### The strain normal to the plane of Ti2VSi3 (Amm2) as a function of biaxial strain in the (010) plane

For Ti2VSi3 (Amm2), we seek the biaxial strain in the (010) plane at which the strain normal to the plane equals -0.91 % within 0.10 %, using AM05 calculations in VASP. For reference, the available settings are -1, -0.5, +0.5 and +1 %, and no others.

Starting at -1 %, the calculation gives 0.99 %. The current value is too high. From physics, a crystal that is stretched in a plane usually gets thinner across it, so the search steps to -0.5 %. This gives 0.49 %. A linear estimate based on the two most recent runs points to about +0.90 %. Running at the nearest setting, +1 %, gives -0.97 %. That is close enough to the target of -0.91 %, and the search stops here.

Each run mentioned above is listed here, from first to last.

| strain (%) | normal strain (%) |
|---|---|
| -1 | 0.99 |
| -0.5 | 0.49 |
| 1 | -0.97 |